Which biaxial strain in the (001) plane brings the volume per atom of BP (zinc blende) to 12.22 Å³? We accept results within 0.02 Å³. Each run is done with tblite 0.8.0 at the GFN1-xTB level. Runs are only possible at 0, +0.75, +1.5 and +2.25 %.

We start at +2.25 %. The result is 12.34 Å³.

The search stands at a value that is too high. It is known that stretching a crystal usually gives it more volume. Following that, the next setting is +1.5 %. It gives 12.22 Å³. This value is close enough to the target of 12.22 Å³. The search took two runs.